Among 11 crystals that contain nitrogen, we look for one whose estimated Vickers hardness equals 20 GPa within 1 GPa. MACE 0.3.16 calculates the estimated Vickers hardness at the MACE-MPA-0 level for one candidate at a time. We already know the mean nearest-neighbour distance of each candidate from earlier calculations, listed here.

| candidate | mean nearest-neighbour distance (Å) |
|---|---|
| Ge2SnN4 (P2_1/m) | 1.88 |
| Al3In2As4N (Cm) | 2.31 |
| Al4As2PN (Cm) | 2.17 |
| Si5CN8 (R-3m) | 1.81 |
| Ga2In3AsN4 (R3m) | 2.14 |
| Al2BN3 (P3m1) | 1.72 |
| AlGaB2N4 (P-42m) | 1.71 |
| In6As4PN (Pm) | 2.49 |
| Si3GeSn2N8 (Cc) | 1.79 |
| AlIn2AsN2 (Imm2) | 2.09 |
| AlGa5N6 (P31m) | 1.94 |

Earlier results show a trend within crystals that contain nitrogen. A larger mean nearest-neighbour distance mostly comes with a lower estimated Vickers hardness, which points to the next candidate. First, In6As4PN yields 4 GPa. To raise the value, we pick a crystal with a smaller mean nearest-neighbour distance, AlGa5N6 at 1.94 Å. It gives 15 GPa. Too low. The next choice is Si3GeSn2N8, with a smaller mean nearest-neighbour distance of 1.79 Å, and it returns 10 GPa. The value for Si3GeSn2N8 goes the wrong way despite its mean nearest-neighbour distance. The rule of thumb has limits, and the search carries on. To raise the value, we pick a crystal with a smaller mean nearest-neighbour distance, AlGaB2N4 at 1.71 Å. It gives 21 GPa. This crystal meets the target of 20 GPa, so the search ends after four runs.